This search looks for the biaxial strain in the (001) plane that gives FeNi (Pmmn) a maximum atomic spin moment of 2.468 μB. The tolerance is 0.004 μB. Each run uses PBEsol in GPAW. Only -2, -1, 0, +1 and +2 % can be used. Other settings are not available for runs.

The opening run uses 0 %. It yields 2.491 μB. The result lies above the target. A second setting is needed to see the trend. At -2 %, the value is 2.449 μB. A linear estimate from the last two runs points to about -1.1 %. The closest setting that can be used is -1 %. The result there is 2.469 μB. That is close enough to 2.468 μB. No further runs are needed.